Searching crystals that contain zinc for a target band gap

Here there are 12 crystals that contain zinc, and the goal is the one whose band gap comes to 2.456 eV, within 0.100 eV. Each candidate is calculated separately with r2SCAN+rVV10, using VASP 6.6.1. All crystal structures had been relaxed with r2SCAN before these calculations were run. Here is the mean atomic mass for each candidate, known before we start:

| candidate | mean atomic mass (u) |
|---|---|
| ZnIn2GeO6 (P-6m2) | 46.36 |
| ZnCd2HgTe4 (P3m1) | 125.15 |
| ZnCuSe2 (R3m) | 71.72 |
| ZnAgRe2 (P4/mmm) | 136.42 |
| Mg2ZnHgTe2S2 (Fmm2) | 79.24 |
| Mg3Zn3Cd2O8 (Cm) | 38.87 |
| MgZn4S5 (R3m) | 44.61 |
| ZnO (P6_3/mmc) | 40.69 |
| NaZn2Ge2 (I4/mmm) | 59.80 |
| MgZnO2 (Pm) | 30.42 |
| ZnIn4CdSe8 (C2) | 90.63 |
| ZnAlGaS4 (I-4) | 41.48 |

We lean on earlier results for crystals that contain zinc here, which show that those with a higher mean atomic mass mostly have a smaller band gap.

The first calculation is for Mg3Zn3Cd2O8, and the result is 1.002 eV. Since that is too low, MgZnO2, with a lower mean atomic mass of 30.42 u, is next. Result: 2.436 eV. So MgZnO2 is our answer, at 2.436 eV against a target of 2.456 eV, found in two runs.